Calculations with SevenNet-l3i5 in SevenNet are used to find the biaxial strain in the (001) plane at which the density of Al3InO6 (Cm) equals 4.60 g/cm³ within 0.01 g/cm³. The choice is limited to -1.6, -0.8, 0, +0.8 and +1.6 %, since calculations are possible at these settings and at no others.

Starting at 0 %, the result is 4.65 g/cm³.

It is known that stretching a crystal usually lowers its density. Because the current value is too high, the next run used +0.8 % and obtained 4.60 g/cm³. This is within the tolerance. The search is complete after two runs.